For CdTe (zinc blende), we seek the pressure that brings the mean nearest-neighbour distance to 2.7533 Å, allowing a deviation of 0.0040 Å. The values come from UPET 0.3.1 calculations with PET-OMAD-S. Calculations are available at 0, 1, 2, 3 and 4 GPa and at no other settings.

A first calculation is made at 0 GPa and returns 2.8129 Å.

It is known that pressure usually brings the atoms closer together. Given a value that is too high, the search turns to 2 GPa, where the result is 2.7708 Å.

Fitting a straight line to the last two runs gives an estimate of about 2.8 GPa for the target. With 3 GPa as the nearest available setting, the result is 2.7534 Å.

With this result inside the tolerance, the search stops here, having taken three runs.

All runs described above are collected in the following table, in the order in which they were carried out.

| pressure (GPa) | mean nearest-neighbour distance (Å) |
|---|---|
| 0 | 2.8129 |
| 2 | 2.7708 |
| 3 | 2.7534 |